## Looking through crystals that contain silicon for a crystal of the right volume per atom

The task is to pick, from 15 crystals that contain silicon, a crystal whose volume per atom is 15.308 Å³, within 0.500 Å³. The volume per atom is computed with PBE in the unnamed code, one candidate after another.

Here is the mean atomic mass of every candidate, which is already available.

\begin{tabular}{lrr}
\hline
candidate & structure & mean atomic mass (u) \\
\hline
Co5Pt3Si8 & Cm & 69.04 \\
Cd4SiGeSn2O12 & R-3 & 48.99 \\
Y5Si3C & P6\_3/mcm & 60.09 \\
HfSi2GeO8 & I-4m2 & 36.27 \\
SiGe5N8 & I-4 & 35.95 \\
TaSi2 & Fddd & 79.04 \\
Ni4SiGe3 & R3 & 60.09 \\
Si4GeC3O16 & C2 & 19.87 \\
Pt6Si5Ge & Pm & 115.29 \\
Hf2TiTaSi4 & Pmm2 & 87.27 \\
MgSiO3 & Pnma & 20.08 \\
Si3Sn2Pb3 & P3m1 & 117.91 \\
ZrTiMo2Si4 & Pmm2 & 55.42 \\
Ti3WSi8 & Amm2 & 46.01 \\
Ti2NiPdSi2 & P2\_1/m & 52.84 \\
\hline
\end{tabular}

Among crystals that contain silicon, the earlier results show a trend: a higher mean atomic mass mostly comes with a larger volume per atom. This tells us where to look. Starting with SiGe5N8, the calculated volume per atom is 11.301 Å³. The value is below the target. A crystal with a higher mean atomic mass is needed, so I took ZrTiMo2Si4 (mean atomic mass of 55.42 u), and it gives 15.775 Å³. So this is the one, and the search ends after two runs.